### Which of the crystals that contain lanthanum has the density we want

Calculations with MACE-MPA-0 in MACE, made one candidate at a time, are used to find which of 13 crystals that contain lanthanum reaches a density of 7.005 g/cm³, within 0.080 g/cm³.

The table below gives the mean atomic mass, already known, for each of the candidates.

```
candidate    structure  mean atomic mass (u)
KLaZrTiO6          I-4                 41.31
La3Y3Ta2O14         C2                 57.70
LaMgAlO4          I4mm                 36.31
La2AlGa3Ni2       Amm2                 78.92
La2Ti2O7         Fd-3m                 44.14
LaSc2BiO6        P-3m1                 53.38
LiLaSn2O6        I-42m                 47.93
LaTiO3          I4/mcm                 46.95
LaY2N3           P-3m1                 59.79
Ba2LaTaO6         C2/m                 69.05
KLaTi2O6         Fm-3m                 36.97
LaIn6           P4/nbm                118.26
LaY2Sc3O9           Cm                 39.71
```

Looking at earlier results for crystals that contain lanthanum, a higher mean atomic mass generally comes with a higher density. This trend, limited to crystals that contain lanthanum, shapes the search.

The search opens with LaMgAlO4, and the result is 4.801 g/cm³.

Since the value is below the target, a crystal with a higher mean atomic mass comes next. LaIn6, whose mean atomic mass is 118.26 u, yields 7.038 g/cm³.

That settles it: this is the crystal that meets the target of 7.005 g/cm³.